Among 14 crystals of space group Fm-3m, a crystal is sought whose transverse speed of sound equals 3.851 km/s, within 0.100 km/s. Each candidate is calculated in turn with PBEsol in VASP. For each candidate, the mean nearest-neighbour distance is known from earlier calculations and is given here.

```
candidate   mean nearest-neighbour distance (Å)
NaScTi2O6                                2.0588
FeW3                                     2.6675
La6AlInN2                                2.7319
TaW3                                     2.7547
Sr6BiSbN2                                2.7940
TiIr7                                    2.7105
Ba2TaSnO6                                2.2104
Cs2PdF6                                  2.1999
RbKMg2F6                                 2.1772
Cs2InAgCl6                               2.7727
Ca2HfGeO6                                2.0612
K2TaSbO6                                 2.1520
Zn6Mo                                    2.6819
CrMo3                                    2.6523
```

Guided by earlier results for crystals of space group Fm-3m, in which a larger mean nearest-neighbour distance mostly came with a lower transverse speed of sound, the search picks its candidates accordingly.

As a starting point, Cs2PdF6 is calculated, giving a transverse speed of sound of 1.256 km/s. Because the last result is too low, NaScTi2O6 is chosen next for its smaller mean nearest-neighbour distance, 2.0588 Å. It yields 4.965 km/s. A linear estimate puts the target at a mean nearest-neighbour distance of about 2.1012 Å. Of the remaining crystals, Ca2HfGeO6 is nearest, at 2.0612 Å, and it yields 3.791 km/s. Since its value falls within the tolerance, this crystal is the one sought.